We determine the biaxial strain in the (0001) plane for which the band gap of Mg2ZnO3 (P-3m1) comes to 2.91 eV, within 0.01 eV, by a sequence of calculations with PBEsol in Elk. At settings other than 0, +1, +2 and +3 %, no runs could be done.

The first run, at 0 %, gives 3.07 eV. The first run was made at one end of the available range of settings, and its value was too high. Only settings on one side therefore remain, and the next run, at +1 %, gives 2.99 eV.

A straight line fitted through the two latest points meets the target near +2.0 %. The closest setting available, +2 %, yields 2.91 eV. The deviation from the target is now within the tolerance, and the search is concluded.